Which of 13 crystals that contain mercury has a Debye temperature of 241.98 K, within 4.00 K? We calculate the Debye temperature one candidate at a time with Stillinger-Weber in LAMMPS. Earlier calculations give the mean nearest-neighbour distance of each candidate, listed below.

```
candidate             mean nearest-neighbour distance (Å)
Hg4TeSe2S (Amm2)                                     2.61
Cd4Hg2TeSe5 (P3m1)                                   2.64
Cd2Hg2Se3S (Pm)                                      2.58
Cd3Hg3Te2SeS3 (P31m)                                 2.58
Zn5HgS6 (Pm)                                         2.36
ZnHgS2 (R3m)                                         2.39
ZnCd2HgSe2S2 (Aem2)                                  2.48
Hg5TeSeS3 (Imm2)                                     2.59
Hg4TeS3 (P-4m2)                                      2.57
CdHg2Se3 (Cmc2_1)                                    2.62
Hg4TeSe2S (Cm)                                       2.61
Zn3CdHg4Te8 (Cm)                                     2.71
ZnCdHg2S4 (Amm2)                                     2.44
```

For crystals that contain mercury, earlier results suggest a simple guide: a larger mean nearest-neighbour distance usually comes with a lower Debye temperature.

The search begins with Hg4TeSe2S (Cm), which gives 163.11 K.

The value falls short, so we look for a smaller mean nearest-neighbour distance. ZnHgS2 has 2.39 Å and gives 255.11 K.

The last two results, joined by a straight line, call for a mean nearest-neighbour distance of about 2.42 Å. We take ZnCdHg2S4, the nearest remaining match at 2.44 Å, and get 243.41 K.

That is a hit: ZnCdHg2S4 gives 243.41 K, close enough to 241.98 K, found after three runs.